# Target lattice parameter a of Ti2SnPbO6 (P4/mmm): scan in pressure

This section finds the pressure giving Ti2SnPbO6 (P4/mmm) a lattice parameter a of 3.92 Å, within 0.01 Å, using PBE calculations in VASP. The data set contains runs at 0, 3, 6 and 12 GPa and at no other settings.

Run 1: 0 GPa, result 3.96 Å. Value so far: too high. Physically, pressure usually shortens the lattice parameters. The search therefore moves to 3 GPa, with the result 3.94 Å. Fitting a straight line to the last two results puts the target near 6.0 GPa. The run at 6 GPa, the closest available setting, gives 3.92 Å. This is within the tolerance, and the search ends.